### Dependence of the volume per atom of Ni2O3 (R-3c) on share of Ni replaced by Co

Aim: to find the share of Ni replaced by Co at which the volume per atom of Ni2O3 (R-3c) reaches 8.819 Å³, within 0.020 Å³. Method: PBE calculations in the unnamed plane-wave code. The available settings are limited to 0, 25, 50, 75 and 100 %, and each run uses one of these.

The first run is made at 25 % and gives 9.082 Å³.

Too high. To learn which direction lowers it, the next run is at 75 %, which gives 8.813 Å³. That lies within the tolerance, and no further runs are needed.